# Finding the strain along [11-20] under uniaxial stress that gives GaSb (wurtzite) the wanted mean nearest-neighbour distance

For GaSb (wurtzite) I looked for the strain along [11-20] under uniaxial stress that gives a mean nearest-neighbour distance of 2.664 Å, accepting a deviation of up to 0.001 Å. The calculations were done with SevenNet-l3i5 in SevenNet. Runs are available only at -2.4, -1.2, 0, +1.2 and +2.4 %.

At +2.4 % the result is 2.685 Å. It is known that stretching a crystal usually moves its atoms apart. The value I have is too high, so I stepped to +1.2 % on the appropriate side and obtained 2.684 Å. The direction was right, but the step was too short. The next run is at 0 %, with 2.682 Å. That step went the right way but not far enough, so I moved on to -2.4 %. It gives 2.664 Å. This is close enough to the target of 2.664 Å, and the search ends after four runs.